Out of 9 films that contain lanthanum, we want the one with a density of states near the Fermi level of 0.328 states/eV per atom, within 0.020 states/eV per atom. Calculations use PBE in VASP and treat one candidate at a time. The mean nearest-neighbour distance of every candidate is already known from previous calculations. The values are collected here:

```
candidate,crystal structure,film,mean nearest-neighbour distance (Å)
LaY2Te3(001),–,"10 Å, Y at the surface",3.08
LaZnNi(10-10),P-62m,12.6 Å,2.71
LaMn2Si2(101),I4/mmm,3.8 Å,2.50
LaC2(001),–,"13 Å, C at the surface",1.72
LaAlGa(100),–,"13 Å, Al at the surface",2.85
LaAl2Ge2(11-20),P-3m1,6.5 Å,2.66
LaCoSi(100),–,"8 Å, Si at the surface",2.46
La3Y(0001),–,"9 Å, La at the surface",3.64
LaNiC2(010),Amm2,6.9 Å,1.83
```

Previous results for films that contain lanthanum indicate that the density of states near the Fermi level is mostly higher when the mean nearest-neighbour distance is larger. That helps us choose among the candidates.

For LaZnNi(10-10), the first crystal we calculate, the density of states near the Fermi level is 0.827 states/eV per atom. The value exceeds the target, so LaCoSi(100), with a smaller mean nearest-neighbour distance of 2.46 Å, comes next and gives 0.598 states/eV per atom. The value exceeds the target. Next is LaNiC2(010), with a smaller mean nearest-neighbour distance, namely 1.83 Å. The calculation gives 0.565 states/eV per atom. That is too high, so the next candidate has a smaller mean nearest-neighbour distance: LaC2(001), with 1.72 Å. It gives 0.348 states/eV per atom. This is the crystal that meets the target of 0.328 states/eV per atom, so the search is complete.